# Selection of sheets that contain tellurium by ionisation energy

Among 11 sheets that contain tellurium, one is sought whose ionisation energy equals 5.015 eV, to within 0.040 eV. Candidates are calculated one after another with PBE+D3(BJ), using VASP 6.6.1. For each candidate the band gap is known from prior calculations, as set out below.

| candidate | form | band gap (eV) |
|---|---|---|
| BiSb3Te5Se | 2 layers | 0.362 |
| Bi2Te2Se | turned 180°, Te over Te | 0.697 |
| TeO2 | 2 layers | 2.322 |
| Bi3SbTe6 | single layer | 0.923 |
| Bi4Sb2Te9 | single layer | 0.850 |
| Bi2Te2S | 3 layers | 0.439 |
| NaSbTeSe | single layer | 0.435 |
| BiSbTe3 | 3 layers | 0.341 |
| In8Te2Se5S | single layer | 1.509 |
| As2Te3 | 4 layers | 0.433 |
| ZnPTe3 | 2 layers | 0.372 |

For sheets that contain tellurium, the band gap and the ionisation energy have been found to rise together in most cases, which informs the selection of the next candidate.

The search begins with As2Te3, for which the calculation gives 4.703 eV. This result is too low, so a crystal with a larger band gap is taken next: Bi4Sb2Te9, whose band gap is 0.850 eV. It gives 5.129 eV. According to a straight line through the two most recent results, the target corresponds to a band gap of about 0.738 eV. The candidate closest to this value is Bi2Te2Se, with 0.697 eV, and it produces 5.169 eV. For Bi2Te2Se, the result moved away from the target in spite of the rule of thumb. Evidently the band gap is not all that matters, and further candidates are considered. Since the value exceeds the target, the search turns to a crystal with a smaller band gap, namely Bi2Te2S (0.439 eV). The result is 5.016 eV. This crystal thus satisfies the condition of the search, which ends here.